I wanted to find the biaxial strain in the (001) plane at which the density of Zn3Cd3SeS5 (Cm) reaches 4.663 g/cm³, within 0.004 g/cm³, using Stillinger-Weber calculations in LAMMPS. Calculations can be carried out at -0.5, 0, +0.5 and +1 % and at no other setting.

The first run, at 0 %, gave 4.695 g/cm³. At this point the result is too high. I know that stretching a crystal usually lowers its density, so the next setting to try is +1 %. It gave 4.636 g/cm³.

From a straight line through the last two runs I expected the target near +0.54 %. The run at +0.5 %, the nearest setting, gave 4.665 g/cm³. The result lies within the tolerance of the target, so no further runs are needed.